### Selection of a crystal with a prescribed basal-plane Drude plasma energy from crystals of space group I4mm that contain silicon

The aim is to identify, among 13 crystals of space group I4mm that contain silicon, a crystal whose basal-plane Drude plasma energy is 4.131 eV to within 0.100 eV. Candidates are calculated one after another with PBEsol using VASP 6.6.1.

The volume per atom of each candidate is known from earlier calculations and is listed below.

| candidate | volume per atom (Å³) |
|---|---|
| TiTa2SiC2 | 13.4 |
| LaRuSi3 | 17.7 |
| Ta2NbSiC2 | 13.8 |
| LaRhSi3 | 17.6 |
| ScIrSi3 | 16.1 |
| HfTaNbSi3 | 17.2 |
| TiTaNbSi3 | 16.4 |
| WSiGe | 14.1 |
| NaIrSi3 | 16.7 |
| Ta2VSiC2 | 13.0 |
| LiLaSi3 | 18.1 |
| CaIrSi3 | 17.1 |
| LaIrSi3 | 17.8 |

In earlier results for crystals of space group I4mm that contain silicon, the basal-plane Drude plasma energy was mostly higher when the volume per atom was larger. This tendency is used to select among the candidates.

TiTaNbSi3 is taken first. Its basal-plane Drude plasma energy comes out as 4.747 eV.

As the result exceeds the target, the next candidate should have a smaller volume per atom. ScIrSi3, with 16.1 Å³, yields 4.032 eV.

This crystal is the one that was sought, and the search ends here.